At which biaxial strain in the (0001) plane does the mean nearest-neighbour distance of W2MoN3 (P3m1) come to 2.0023 Å, give or take 0.0010 Å? We answer this with PBE runs in VASP. The available settings are limited to -2, -1, 0, +1 and +2 %, and the answer must be sought among these.

Run 1 at +2 % gives 1.9884 Å.

Since the first run already used an extreme setting and its value was too low, the search can only move one way. +1 % is next and gives 1.9929 Å.

The linear estimate says about −1.1 %. We ran the nearest available setting, −1 %, and got 2.0021 Å.

This falls within the tolerance of the target, and the search ends after three runs.